Calculations with r2SCAN in VASP are used to find which of 15 point defects in crystals that contain nitrogen has a substitution energy of 3.57 eV to within 0.20 eV, treating one candidate at a time.

For each candidate, the change in volume per atom has already been calculated. The values are as follows.

```
candidate   crystal structure                      defect  change in volume (%)
Ti3CrN4                P4/mmm   S-doped, cell of 32 atoms                 3.956
Sr2ZnN2                I4/mmm  Sc-doped, cell of 25 atoms                -4.275
Ge2SiN4                 I-42d  Ga-doped, cell of 28 atoms                 0.842
TiTaCN                    R3m  Se-doped, cell of 28 atoms                 5.254
Zr3HfCN3                 P3m1   B-doped, cell of 32 atoms                 0.754
ZrHfTiN3                 Imm2   C-doped, cell of 30 atoms                 0.557
KNO3                      R3m  Na-doped, cell of 35 atoms                -3.021
TiN                 rock salt  Al-doped, cell of 32 atoms                -0.728
Zr4Ni2N                 Fd-3m  Ti-doped, cell of 28 atoms                -1.475
YSc5N6                   P2/m   S-doped, cell of 24 atoms                 3.948
Ga4PN3                   P3m1  Zn-doped, cell of 32 atoms                -0.442
ZrTi2CN2                 I4mm   B-doped, cell of 30 atoms                 1.359
NbN                   WC type  Sb-doped, cell of 36 atoms                 1.210
ZrTi3N4                 Pm-3m   V-doped, cell of 32 atoms                -2.452
Al2GaIn3N6               P3m1  Sc-doped, cell of 36 atoms                -0.555
```

Earlier results show a trend for point defects in crystals that contain nitrogen: those with a larger change in volume per atom mostly have a higher substitution energy. Candidates are chosen with this in mind.

Beginning with Na-doped KNO3, the calculation yields a substitution energy of 0.52 eV. Since the value falls short of the target, the next candidate should have a larger change in volume per atom. The calculation for B-doped Zr3HfCN3, whose change in volume per atom is 0.754 %, gives 1.50 eV. As the value is too low, a candidate with a larger change in volume per atom is selected, namely S-doped YSc5N6, with 3.948 %. Its result is 0.86 eV. The result for S-doped YSc5N6 departs from the expected trend and lies further from the target. This indicates that the change in volume per atom alone does not govern the outcome. The search proceeds nonetheless. As the value is too low, a candidate with a larger change in volume per atom is selected, namely Se-doped TiTaCN, with 5.254 %. Its result is 3.48 eV. This crystal is therefore the one sought, and the search ends here.